**Finding a wanted density among crystals that contain chlorine**

Which of 10 crystals that contain chlorine has a density of 2.3 g/cm³, within 0.1 g/cm³? To answer this, the density is computed with PBE+D3(BJ), using CP2K, for one candidate at a time. For all candidates, the mean atomic mass is available in advance, as shown below.

| candidate | mean atomic mass (u) |
|---|---|
| NaAgCl2 (R-3m) | 50.4 |
| CuAuICl (Pmm2) | 105.7 |
| Rb3KCl2F2 (Pm) | 50.5 |
| Cd2PCl (R3m) | 72.8 |
| RbLaAsCl (R3m) | 83.7 |
| Rb2ClF (P4/mmm) | 56.3 |
| Cu2ClF (P4/mmm) | 45.4 |
| K3BrCl2 (I4/mmm) | 44.7 |
| RbSrCl3 (Cmcm) | 55.9 |
| CsPbCl3 (cubic perovskite) | 89.3 |

The choice is guided by earlier results for crystals that contain chlorine, in which a higher mean atomic mass was mostly accompanied by a higher density. For the first candidate, RbLaAsCl, the calculated density is 4.2 g/cm³. This is too high, so the next candidate should have a lower mean atomic mass: RbSrCl3, with 55.9 u. It gives 2.9 g/cm³. Since the result is above the target, a crystal with a lower mean atomic mass is chosen next. This is Cu2ClF, whose mean atomic mass is 45.4 u, and its result is 5.4 g/cm³. The result for Cu2ClF moved away from the target, against the rule of thumb, so the mean atomic mass is not the only factor that matters. The search continues. Because the last result is too high, the search moves to a crystal with a lower mean atomic mass, namely K3BrCl2 (44.7 u). The result is 2.3 g/cm³. This is close enough to the target of 2.3 g/cm³, and the search among the crystals ends here.